We look for the pressure at which B3Sb2N5 (R3m) has a mean nearest-neighbour distance of 1.711 Å, within 0.001 Å, using PBEsol in VASP 6.6.1. Keep in mind that runs can be done only at 0, 2.5, 5 and 10 GPa.

The search begins with a run at 0 GPa, which gives 1.723 Å.

Our value is too high. It is known that pressure usually brings the atoms closer together. Following that, we try 2.5 GPa and obtain 1.720 Å.

A linear estimate from the last two runs puts the target near 10.0 GPa. We run at 10 GPa, the closest setting available, and get 1.711 Å.

This is within the tolerance, so the search ends here.

For reference, here are all the runs in the order they were carried out.

\begin{tabular}{lr}
\hline
pressure (GPa) & mean nearest-neighbour distance (Å) \\
\hline
0 & 1.723 \\
2.5 & 1.720 \\
10 & 1.711 \\
\hline
\end{tabular}